The aim here is to find the strain along [110] under uniaxial stress at which LiAuSb (half-Heusler) has a volume per atom of 21.594 Å³, to within 0.007 Å³, using r2SCAN in the unnamed code. Runs are only possible at the following settings: -1.5, 0, +1.5 and +3 %.

A first calculation at +3 % yields 21.717 Å³. It is well established that stretching a crystal usually gives it more volume. With the current value too high, the sensible next choice is 0 %, and it yields 21.596 Å³. Since this lies within the tolerance, no further runs are needed.